# On the biaxial strain in the (0001) plane required for a prescribed strain normal to the plane of GaInSe2 (P-3m1)

The target is a strain normal to the plane of 1.345 % for GaInSe2 (P-3m1), within 0.100 %. The corresponding biaxial strain in the (0001) plane is located by a sequence of PBE+D3(BJ) calculations in GPAW 26.7.0. Runs can be performed at -2.4, -1.2, +1.2 and +2.4 % and at no other settings.

Starting at +1.2 %, the calculation returns −0.711 %. The current value is too low. It is known that a crystal that is stretched in a plane usually gets thinner across it. The search therefore moves to −2.4 %, which yields 1.337 %. With this result inside the tolerance, the search ends.